## Adjusting the share of S replaced by Te to reach a set ionisation energy in HfS2 (single layer)

The share of S replaced by Te at which the ionisation energy of HfS2 (single layer) attains 6.73 eV, within 0.09 eV, was located by means of r2SCAN calculations in GPAW. Runs are available at 0, 12.5, 87.5 and 100 % and at no other settings.

The first calculation, at 87.5 %, gave 4.93 eV. With the value too low and only one run available, the direction was uncertain, so a second calculation was carried out at 0 %. It gave 6.74 eV. With this value inside the tolerance, the search was concluded. By interpolation, the precise value of 6.73 eV corresponds to about 0.5 %.